Dependence of the film height of VRe2Se2S4 (single layer) on biaxial strain in its plane

The biaxial strain in its plane at which the film height of VRe2Se2S4 (single layer) reaches 3.114 Å, within 0.005 Å, is sought by calculations with PBEsol in VASP. Only the settings 0, +1, +2 and +4 % are available for runs.

A first run is made at 0 % and gives 3.220 Å.
The first run was made at one end of the available settings, and its value was too high. Only settings on one side remain, so +1 % was run next. It gave 3.192 Å.
A straight line through the last two runs reaches the target at about +3.8 %. The nearest available setting, +4 %, gives 3.115 Å.
The target of 3.114 Å is thereby met within the tolerance. No further runs are needed.